Search over biaxial strain in the (111) plane for SiGe3C4 (P-43m): the in-plane stress should come to 14.3 GPa within 2.0 GPa. Calculations: LDA, GPAW. Calculations can be done at -3, -1.5, +1.5 and +3 % only.

Run 1 at −3 % yields −18.2 GPa. Current value: too low. It is known that more stretching needs more tensile stress. This points to −1.5 % as the next setting, and it gives −8.5 GPa. On a straight line through the last two runs, the target falls at about +2.0 %. The run at +1.5 %, closest to that, gives 7.6 GPa. From a linear estimate, the target lies at about +2.7 %. Running the nearest setting, +3 %: 14.1 GPa. This is within the tolerance, so the search ends.